Finding the biaxial strain in the (0001) plane at which PtSn (NiAs type) reaches a target volume per atom

We look for the biaxial strain in the (0001) plane at which PtSn (NiAs type) has a volume per atom of 20.301 Å³. A difference of 0.050 Å³ is allowed. The runs use PBE in CP2K 2026.2. We can only run the calculation at -3.6, -2.4, -1.2 and 0 %. No other settings are available.

The first run, at 0 %, gives 21.240 Å³.

So far the result is too high. Because stretching a crystal usually gives it more volume, the next setting is -1.2 %. It gives 20.886 Å³.

The linear estimate from the last two runs is about -3.2 %. The closest setting we can use is -3.6 %. There the result is 20.291 Å³.

This meets the target. The search is over after three runs.